Using VASP 6.6.1 with PBE, we calculate the mean nearest-neighbour distance of 12 crystals of space group P6_3/mmc, one at a time, looking for a value of 2.17 Å within 0.04 Å. For every candidate, the mean atomic mass is already known and is given in the following table.

```
candidate  mean atomic mass (u)
Co2Ge                        63
Zn2Al2O5                     29
CaAgAs                       74
MoN                          55
ScInSe3                      79
CsCuBr3                      87
Ir3Mo                       168
BaAgAs                      107
SnO2                         50
Sc2GaFe3                     55
NaNbSe2                      68
SrAgAs                       90
```

Among crystals of space group P6_3/mmc, a higher mean atomic mass has mostly gone with a larger mean nearest-neighbour distance in earlier results. This helps us decide which candidate to try. Our first candidate, CaAgAs, gives 2.81 Å. To bring the value down, we pick a crystal with a lower mean atomic mass: Zn2Al2O5, at 29 u. This gives 1.94 Å. From a straight line through the two most recent results, we need a mean atomic mass of about 41 u. SnO2, with 50 u, is the closest of the remaining candidates and gives 1.93 Å. Contrary to the rule of thumb, SnO2 takes us further from the target. Clearly the mean atomic mass does not decide everything, but we carry on. To bring the value up, we pick a crystal with a higher mean atomic mass: NaNbSe2, at 68 u. This gives 2.72 Å. The result is above the target, so we move to a crystal with a lower mean atomic mass. We choose MoN (55 u), which gives 2.17 Å. MoN meets the target with 2.17 Å, after five runs.